A crystal with a set volume per atom among crystals of two elements

This search looks for a volume per atom of 26.7 Å³, within 0.7 Å³, among 14 crystals of two elements, calculating one candidate at a time with r2SCAN+D4 in the unnamed plane-wave code. For guidance, the mean atomic mass of each candidate is given here.

```
candidate	mean atomic mass (u)
AlN (rock salt)	20.5
BeI2 (Ibam)	87.6
TiB2 (P6/mmm)	23.2
PbS (WC type)	119.6
MgO (WC type)	20.2
LiF (rock salt)	13.0
TaN (rock salt)	97.5
EuS (rock salt)	92.0
TiAl3 (I4/mmm)	32.2
TeO2 (P2_12_12_1)	53.2
TiO2 (I4_1/amd)	26.6
CuI (zinc blende)	95.2
BN (Fmm2)	12.4
BaO (rock salt)	76.7
```

In earlier results for crystals of two elements, those with a higher mean atomic mass mostly have a larger volume per atom. The choice of candidate follows this trend.

Candidate one is TaN, at 10.6 Å³.

This is too low, so the next candidate has a higher mean atomic mass: PbS, at 119.6 u. It gives 26.6 Å³.

The search ends here. This crystal meets the target of 26.7 Å³.